We sought the strain along [1-100] under uniaxial stress at which the transverse strain of GeSnI2Br2 (R3m) reaches 0.379 %, within 0.070 %, using rev-vdW-DF2 calculations in VASP 6.6.1. Runs are available at -2.4, -1.2, +1.2 and +2.4 % and at no other settings.

A calculation at +2.4 % gives a value of -0.698 %. Given that a crystal that is stretched in one direction usually shrinks across it, and that the value found so far is too low, the search continues at -1.2 %. The result there is 0.361 %. With the target of 0.379 % now matched within the tolerance, the search ends after two runs.